Ta2N (P-31m): matching a target uniaxial stress by varying the strain along [1-100] under uniaxial stress

The task was to set the strain along [1-100] under uniaxial stress so that Ta2N (P-31m) had a uniaxial stress of -9.3 GPa, within 0.9 GPa. Calculations with r2SCAN in the unnamed plane-wave code answered it. Runs were possible only at -2.4, -1.2, +1.2 and +2.4 %.

The search began at +1.2 %, which gave 4.4 GPa.

The current value was too high. The next step followed from the fact that more stretching needs more tensile stress. We chose -2.4 %. It gave -8.7 GPa. The target was -9.3 GPa, and this result fell within the tolerance. The search ended.